Calculations with HSE06 in the unnamed code are carried out at several settings of biaxial strain in the (11-20) plane in order to determine where the mean nearest-neighbour distance of ZnTe (wurtzite) reaches 2.6739 Å, within 0.0010 Å. Calculations are available only at the following settings: 0, +1, +2 and +3 %.

The first run, at 0 %, gives 2.6601 Å. At this stage the result is too low. It is known that stretching a crystal usually moves its atoms apart. The search therefore moves to +1 %, where the calculated value is 2.6667 Å. A linear estimate based on the last two results places the target near +2.1 %. The run is made at the closest available setting, +2 %, and yields 2.6736 Å. The deviation from 2.6739 Å is within the tolerance. The search is therefore complete after three runs.